Which of 10 crystals that contain tellurium has a density of 7.0 g/cm³, within 0.2 g/cm³? The density is calculated for one candidate at a time with r2SCAN in the unnamed code.

The known mean atomic masses of the candidates are as follows.

| candidate | structure | mean atomic mass (u) |
|---|---|---|
| GeSnBi2Sb2Te8 | P2 | 134 |
| Hg5TeSeS3 | R3m | 131 |
| Nb2Pd3Te8 | Pbam | 117 |
| K2TeCl6 | Fm-3m | 46 |
| Mg4TeS3 | Cm | 40 |
| MgCd5Te6 | Pm | 113 |
| YbTe | rock salt | 150 |
| Zn5CdTe6 | P3m1 | 100 |
| SnSb2Te2S2 | R-3m | 97 |
| YScAsTe | Cm | 84 |

In earlier results for crystals that contain tellurium, those with a higher mean atomic mass have mostly shown a higher density. The search makes use of this.

1. For Mg4TeS3, the first candidate, the density comes out at 2.6 g/cm³.
2. The result falls short of the target. The next candidate is therefore Hg5TeSeS3, whose mean atomic mass is higher at 131 u, and it yields 7.6 g/cm³.
3. A straight line through the last two results puts the target at a mean atomic mass of about 120 u. Of the candidates left, Nb2Pd3Te8 comes nearest (117 u), and it gives 6.9 g/cm³.

This crystal meets the target within the tolerance and is the one sought, found after three runs.